At which biaxial strain in the (001) plane does the mean nearest-neighbour distance of NdPd2Si2 (I4/mmm) come to 2.5654 Å, to within 0.0007 Å? Calculations with PBEsol in VASP are used to find out. Calculations are available only at the following settings: 0, +0.8, +1.6 and +2.4 %.

A first calculation at 0 % yields 2.5598 Å. Given that the present value is too low and that stretching a crystal usually moves its atoms apart, the appropriate next setting is +1.6 %. It gives 2.5731 Å. A linear estimate from the last two points puts the target near +0.67 %. The run at +0.8 %, the closest available setting, gives 2.5655 Å. This is within the tolerance, and the search ends.